The aim is a mean nearest-neighbour distance of 2.1388 Å (within 0.0100 Å) among 9 crystals of space group P3m1. PET-OMat-S calculations in UPET 0.3.1 treat one candidate at a time. Each candidate's mean atomic mass, available beforehand, is tabulated below.

```
candidate   mean atomic mass (u)
Ta2W3CN4                    98.1
Ti2CN                       30.4
Cd2AsCl                     83.8
GeSnC                       67.8
CuAuBr2                    105.1
Mn4Hg2SeS5                  71.7
ZrNb3C2N2                   52.7
B3BiSbAs                    73.0
Sc3Al2GaN6                  28.5
```

For crystals of space group P3m1, earlier results show that a higher mean atomic mass mostly goes with a larger mean nearest-neighbour distance. This trend guides the choice of the next candidate.

We begin with ZrNb3C2N2, obtaining 2.2391 Å. Next is Ti2CN, whose mean atomic mass of 30.4 u is lower. Its result is 2.1370 Å. This crystal is the one sought, and the search ends after two runs.